At which pressure does the refractive index at 589 nm of CaAg2S2 (P-3m1) come to 2.79, within 0.01? Calculations with r2SCAN in VASP 6.6.1 answer this. Only the settings 0, 5, 10 and 20 GPa can be used for the calculations.

A first run at 20 GPa gives 2.93. The starting setting sat at the edge of what is available, and the value it produced is too high. That leaves only settings on one side. Running 5 GPa next gives 2.76. With the target between the results at 5 GPa and 20 GPa, the run at 10 GPa comes next and gives 2.81. The search ends without a setting inside the tolerance. Settings 5 GPa and 10 GPa are neighbours, and their results bracket 2.79 without either falling within range. Of the two, 10 GPa comes closest with 2.81. Interpolating linearly between them puts the target at about 8.0 GPa.